Finding the biaxial strain in the (001) plane that gives GeSnC14 (P-4m2) a chosen in-plane stress

The aim is to find the biaxial strain in the (001) plane that brings the in-plane stress of GeSnC14 (P-4m2) to 2.9 GPa, to within 0.7 GPa. Calculations use PBE in the unnamed plane-wave code. Only the settings -1, -0.5, +0.5 and +1 % are available for runs.

First, at +1 %: 6.3 GPa. The value so far is too high. Since more stretching needs more tensile stress, the next run uses -0.5 %, which gives -3.3 GPa. The linear estimate from the last two runs is about +0.47 %. At +0.5 %, the nearest setting available, the result is 3.2 GPa. After three runs, +0.5 % gives 3.2 GPa, which meets the target of 2.9 GPa.